# A crystal with the chosen band gap among crystals of space group Cmmm that contain oxygen

Among 8 crystals of space group Cmmm that contain oxygen, which one reaches a band gap of 3.507 eV, to within 0.070 eV? Candidates are calculated one by one with PW91 in SIESTA.

For each candidate, the table below lists the volume per atom from earlier calculations.

```json
[
  {"candidate": "VInO4", "volume per atom (Å³)": 11.740},
  {"candidate": "HfSnO4", "volume per atom (Å³)": 12.889},
  {"candidate": "Sr3ZrHf2O9", "volume per atom (Å³)": 14.371},
  {"candidate": "Ta2O5", "volume per atom (Å³)": 14.041},
  {"candidate": "TaW2O8", "volume per atom (Å³)": 11.887},
  {"candidate": "VAlO4", "volume per atom (Å³)": 9.557},
  {"candidate": "SnSiO4", "volume per atom (Å³)": 10.420},
  {"candidate": "VGaO4", "volume per atom (Å³)": 10.281}
]
```

Earlier results for crystals of space group Cmmm that contain oxygen show that those with a larger volume per atom mostly have a larger band gap. This guides the choice of the next candidate.

The calculation for VInO4, the first candidate, gives 0.528 eV.

The result is below the target. I turn to a crystal with a larger volume per atom, Sr3ZrHf2O9 (14.371 Å³), which gives 3.475 eV.

The search is complete after two runs, since this crystal is the one that was looked for.